What strain along [100] under uniaxial stress brings the volume per atom of Ni3PdSi4 (Pm) to 12.987 Å³? We accept anything within 0.005 Å³ and find it with PBE calculations in VASP 6.6.1. Keep in mind that runs are possible only at -1, -0.5, 0, +0.5 and +1 %, and at no other setting.

We begin at 0 %, which gives 12.961 Å³.

The result is too low. It helps to recall that stretching a crystal usually gives it more volume. Following that, we try +0.5 %, which gives 12.986 Å³. That falls within the tolerance, so we are done.